# Finding a crystal with a given maximum zone-centre phonon frequency without LO shift among crystals that contain germanium

Exercise: which of 9 crystals that contain germanium has a maximum zone-centre phonon frequency without LO shift of 484 cm⁻¹, within 20 cm⁻¹? The maximum zone-centre phonon frequency without LO shift is calculated with PET-OMAD-S in UPET, one candidate at a time. The mean atomic mass of each candidate is already known. It is listed below.

| candidate | structure | mean atomic mass (u) |
|---|---|---|
| CaLi4LaGe4 | C2/m | 49.7 |
| TaSi5Ge6 | P-4m2 | 63.1 |
| Si9GeC2 | Cm | 29.1 |
| Si4GeC5 | R3m | 24.5 |
| Ge5Sn | I-4m2 | 80.3 |
| Ge4SnPb | P3m1 | 102.7 |
| Si2Ge3Sn3 | P3m1 | 78.8 |
| Si2Ge | P3m1 | 42.9 |
| TaGe2 | I4/mmm | 108.7 |

Among crystals that contain germanium, a higher mean atomic mass mostly goes with a lower maximum zone-centre phonon frequency without LO shift. This is known from earlier results, and it guides our choice.

For TaSi5Ge6, the first candidate, we get 399 cm⁻¹. The value is below the target. The next candidate should have a lower mean atomic mass. We take CaLi4LaGe4, whose mean atomic mass is 49.7 u. The result is 360 cm⁻¹. The value for CaLi4LaGe4 went away from the target. The mean atomic mass is clearly not the only factor. The search continues. We are too low. A crystal with a lower mean atomic mass should help. Si9GeC2 has 29.1 u and gives 731 cm⁻¹. Fit a straight line to the last two results. The target then lies at a mean atomic mass of roughly 42.8 u. So we take Si2Ge, whose mean atomic mass is 42.9 u. It gives 480 cm⁻¹. This crystal is the one we were looking for.